For Zn (hcp), runs with PBEsol+D3(BJ) in VASP 6.6.1 search for the biaxial strain in the (0001) plane that brings the Drude plasma energy to 9.42 eV, within 0.02 eV. At settings other than -1.2, 0, +1.2 and +2.4 %, no runs can be done.

Starting at 0 % yields 9.35 eV. That is too low, and one run does not show which way to go, so a second run follows at +2.4 %. It gives 9.06 eV. That step went the wrong way, so −1.2 %, on the other side, is next. It gives 9.41 eV. The target of 9.42 eV is met within the tolerance, and the search is complete after three runs.